Task: find the share of B replaced by Al that gave BN (P-6m2) a band gap of 3.291 eV, to within 0.100 eV. The calculations were done with rVV10 in VASP. Calculations were limited to the settings 0, 25, 50, 75 and 100 %.

A first run was made at 100 %. It gave 1.842 eV.

With the first run at the end of the available range and its result too low, every remaining candidate lay on one side. We took 50 % next and obtained 2.904 eV.

The linear estimate from the last two runs was about 32 %. The closest setting available was 25 %, and it gave 3.262 eV.

The value was within the tolerance of the target, which ended the search.